Which of the 11 crystals that contain antimony has a bulk modulus of 38.4 GPa? A result within 4.0 GPa is accepted, and the bulk modulus is obtained for each candidate separately from PET-OMat-S+D3(BJ) calculations in UPET. The table below lists the volume per atom of the candidates, taken from earlier calculations.

\begin{tabular}{lr}
\hline
candidate & volume per atom (Å³) \\
\hline
Ga4In4Sb4AsP3 (P3m1) & 27.511 \\
ZrTiCo2Sb2 (P-4m2) & 17.356 \\
In5Sb2As3 (C2) & 31.033 \\
IrSbTe (Pca2\_1) & 21.920 \\
Al4In8SbAsP10 (Cm) & 24.462 \\
Sc2BiSbTe6 (Pm) & 30.253 \\
Ti2GaPt2Sb (I-42d) & 18.433 \\
AlIn3SbAsP2 (Pm) & 26.989 \\
In4SbP3 (P-43m) & 27.790 \\
Sb6Te7Se2 (C2/m) & 30.553 \\
TaNbSb2 (P1) & 20.783 \\
\hline
\end{tabular}

Earlier results for crystals that contain antimony show a tendency for a larger volume per atom to go with a lower bulk modulus, and this tendency guides the search. Ti2GaPt2Sb is calculated first. The result is 148.2 GPa. This is too high, so a crystal with a larger volume per atom is taken next: Sc2BiSbTe6, whose volume per atom is 30.253 Å³. It gives 41.2 GPa. This crystal is therefore the one sought, and the search is ended.